Ionisation energy across films with (110) faces that contain oxygen: finding a suitable candidate

We look among 11 films with (110) faces that contain oxygen for one with an ionisation energy of 4.625 eV, to within 0.200 eV. Each candidate is calculated separately with PBE in Quantum ESPRESSO 7.5.

Earlier calculations give the following values of mean nearest-neighbour distance for the candidates:

```
candidate       crystal structure    film  mean nearest-neighbour distance (Å)
VCrO4(110)                   Cmcm   4.6 Å                                1.803
HfSiO4(110)                 F-43m   8.7 Å                                1.677
Ta2O5(110)                   Cmmm  11.1 Å                                1.915
MgO(110)                rock salt   6.0 Å                                2.011
NbBO4(110)               I4_1/amd   4.4 Å                                1.585
Ba2CaOsO6(110)              Fm-3m   6.0 Å                                2.120
SiGeO4(110)                C222_1   5.1 Å                                1.668
Cs2HgO2(110)               I4/mmm   6.4 Å                                2.334
LaSO(110)                    Cmce   8.1 Å                                2.212
CaV2O6(110)                  C2/m   6.9 Å                                1.761
CdO(110)              zinc blende   7.3 Å                                2.157
```

For films with (110) faces that contain oxygen, previous results indicate that the ionisation energy mostly falls as the mean nearest-neighbour distance rises: a larger mean nearest-neighbour distance tends to mean a lower ionisation energy. The choice of candidate follows this trend.

Starting with HfSiO4(110), we obtain 5.871 eV.

That is above the target, so the next candidate should have a larger mean nearest-neighbour distance: VCrO4(110), whose mean nearest-neighbour distance is 1.803 Å. It gives 6.653 eV.

VCrO4(110) did not follow the rule of thumb and moved the result away from the target. We continue, keeping in mind that mean nearest-neighbour distance is not the whole story. To bring the value down toward the target, we try a larger mean nearest-neighbour distance. Ba2CaOsO6(110), at 2.120 Å, gives 3.180 eV.

The last two results, joined by a straight line, indicate a mean nearest-neighbour distance of about 1.988 Å. The next candidate is therefore MgO(110), whose mean nearest-neighbour distance of 2.011 Å is closest, and the calculation gives 4.736 eV.

This is close enough to the target, and the search among the candidates ends here after four runs.